At which biaxial strain in the (100) plane does the mean nearest-neighbour distance of Ga2In2AsN3 (Pmm2) reach 2.1392 Å, within 0.0007 Å? This was determined with MACE-MPA-0 calculations in MACE. Only the settings 0, +0.5, +1 and +1.5 % were accessible in the calculations.

Starting at 0 %, the calculation yields 2.1247 Å. Given that stretching a crystal usually moves its atoms apart, and that the value so far is too low, the next setting is +0.5 %. It gives 2.1298 Å. A straight line through the last two runs reaches the target at about +1.42 %. The nearest available setting is +1.5 %, which gives 2.1388 Å. With this value inside the tolerance, the search is complete.